### Biaxial strain in the (001) plane needed to reach a target volume per atom in GaN (zinc blende)

At which biaxial strain in the (001) plane does the volume per atom of GaN (zinc blende) reach 11.40 Å³, within 0.03 Å³? This is answered here by calculations with PBE+D3(BJ)-ATM in the unnamed code. Keep in mind that runs exist only for -2.4, -1.2, 0, +1.2 and +2.4 %, so the answer must be one of these settings.

We begin at 0 %, where the calculation gives 11.56 Å³. The value so far is too high. Since stretching a crystal usually gives it more volume, the next setting to try is -2.4 %, which gives 11.28 Å³.

From the last two runs, a linear estimate places the target at roughly -1.4 %. The next run is at -1.2 %, the closest available setting, and yields 11.42 Å³. The value of 11.42 Å³ at -1.2 % meets the target of 11.40 Å³, so the search is complete after three runs.